### The mean nearest-neighbour distance of SiGe (P6_3mc) as a function of biaxial strain in the (11-20) plane

The question here concerns SiGe (P6_3mc): for what biaxial strain in the (11-20) plane is its mean nearest-neighbour distance equal to 2.3364 Å, within 0.0030 Å? I address it with PBEsol, as implemented in GPAW 26.7.0. The available data are limited to the settings -4.5, -3, -1.5 and 0 %.

A first calculation at 0 % yields 2.3972 Å.

It is known that stretching a crystal usually moves its atoms apart. With the current value too high, this points me towards -1.5 %, where the result is 2.3725 Å.

A straight line through the last two runs reaches the target at about -3.7 %. The nearest available setting is -3 %, and there I obtain 2.3508 Å.

On a linear estimate from the last two runs, the target lies at about -4.0 %. The next run was therefore at -4.5 %, which is as close as the settings allow, and it gives 2.3344 Å.

That is close enough to 2.3364 Å, and the search is complete.